Search for a target density among crystals of space group P4_2/nmc

Calculations with PBE in VASP, made for one candidate at a time, are used to identify which of 11 crystals of space group P4_2/nmc has a density of 5.4 g/cm³, within 0.2 g/cm³. For all candidates, the mean atomic mass is known already, as listed here.

\begin{tabular}{lr}
\hline
candidate & mean atomic mass (u) \\
\hline
Tb2N & 110.6 \\
PbO2 & 79.7 \\
TiTe2 & 101.0 \\
PtGe3 & 103.2 \\
RbGe2 & 76.9 \\
Sn2S & 89.8 \\
NaP2 & 28.3 \\
Ho2O & 115.3 \\
Pb2H & 138.5 \\
NaIr2 & 135.8 \\
GaGe2 & 71.7 \\
\hline
\end{tabular}

Earlier results for crystals of space group P4_2/nmc show that those with a higher mean atomic mass mostly have a higher density, and this guides the choice. The search starts with PbO2, whose density is found to be 9.7 g/cm³. Too high a result leads to NaP2, a candidate with a lower mean atomic mass (28.3 u). The calculation gives 2.4 g/cm³. The value is below the target. Moving to a higher mean atomic mass, the search turns to GaGe2 (71.7 u), which gives 5.5 g/cm³. The result matches the target of 5.4 g/cm³ within the tolerance, so this is the crystal that was looked for.